### Finding the pressure that gives PdWSeS3 (P3m1) the wanted density

We want the pressure at which PdWSeS3 (P3m1) has a density of 7.20 g/cm³, to within 0.03 g/cm³. To find it we run rev-vdW-DF2 in VASP at several settings. The setup allows runs at 0, 1.5, 3 and 4.5 GPa and at nothing in between.

The first run, at 0 GPa, gives 6.78 g/cm³. The value so far is too low. Since pressure raises the density, the next setting to try is 1.5 GPa, which gives 7.00 g/cm³.

A straight line through the last two runs reaches the target at about 2.9 GPa. The nearest setting we can use is 3 GPa, and it gives 7.18 g/cm³. That is close enough to 7.20 g/cm³ to count, so the search ends after three runs.

Below is the full list of runs, in the same order as they were made.

```
pressure (GPa)  density (g/cm³)
0                          6.78
1.5                        7.00
3                          7.18
```